I searched for the share of O replaced by S that gave MgZnCdO3 (Cmc2_1) a formation energy of -1.27 eV/atom within 0.04 eV/atom, calculating each setting with PBE+D3(BJ) in SIESTA. Runs were possible at 0, 16.7, 66.7, 83.3 and 100 % and at no other settings.

My first run was at 83.3 %. It gave -1.09 eV/atom. The value was above the target, but a single run gave no direction, so I tried 16.7 % as well. That gave -1.53 eV/atom. From a linear estimate based on the last two runs, the target lay at about 56 %. I used 66.7 %, the nearest setting available, and got -1.25 eV/atom. Since that was close enough to -1.27 eV/atom, no further runs were needed.

The runs described above, in the order they were made, were as follows:

```
share replaced (%)	formation energy (eV/atom)
83.3	-1.09
16.7	-1.53
66.7	-1.25
```